## Which thickness of a film with (110) faces gives MgNi2Sn (Heusler) the wanted density of states near the Fermi level

The goal is the thickness of a film with (110) faces at which MgNi2Sn (Heusler) has a density of states near the Fermi level of 0.50 states/eV per atom, to within 0.01 states/eV per atom. Runs use PBE+rVV10L in VASP 6.6.1. The geometries used here were relaxed with PBEsol in a separate step. The calculations can be run at 6.5, 8.6, 10.8 and 12.9 Å and at no other settings.

We start at 8.6 Å and obtain 0.56 states/eV per atom.

The result lies above the target. To find the direction, a second run at 10.8 Å follows, giving 0.55 states/eV per atom.

This moves toward the target without reaching it. Going on to 12.9 Å gives 0.50 states/eV per atom.

This meets the target of 0.50 states/eV per atom within tolerance, and the search ends after three runs in total.